Among 12 crystals that contain oxygen, the task is to identify a crystal whose density equals 3.168 g/cm³ within 0.100 g/cm³. Each candidate in turn is calculated with PBE+D3(BJ) in GPAW.

The table below lists the candidates together with their mean atomic mass, which is already known.

```
candidate          mean atomic mass (u)
AlInO3 (P6_3/mmc)                    38
CO2 (P4_32_12)                       15
ZrO2 (CdI2 type)                     41
TeO2 (Pmc2_1)                        53
AlHO2 (Pmn2_1)                       15
Li2SO (P6_3mc)                       15
MgSn3O4 (Amm2)                       56
P4TeSeO4 (C2/m)                      39
MgZnO2 (Pmma)                        30
Li3Al2GaO6 (C2/m)                    20
Cu3AuO8 (Amm2)                       43
KClO4 (F-43m)                        23
```

For crystals that contain oxygen, it is known from earlier results that the mean atomic mass and the density mostly rise together: those with a higher mean atomic mass tend to have a higher density. This served as a guide in choosing. Starting with P4TeSeO4, the calculated density is 3.392 g/cm³. With the result too high, AlInO3 is chosen next for its lower mean atomic mass of 38 u. It gives 5.698 g/cm³. The calculation for AlInO3 departs from the expected trend and moves away from the target. This indicates that other factors besides the mean atomic mass play a part. The search continues with the remaining candidates. Since the result lies above the target, the next candidate should have a lower mean atomic mass. This is CO2, with 15 u, and its calculation gives 3.184 g/cm³. The result agrees with the target of 3.168 g/cm³ within the tolerance, and the search among the crystals ends here.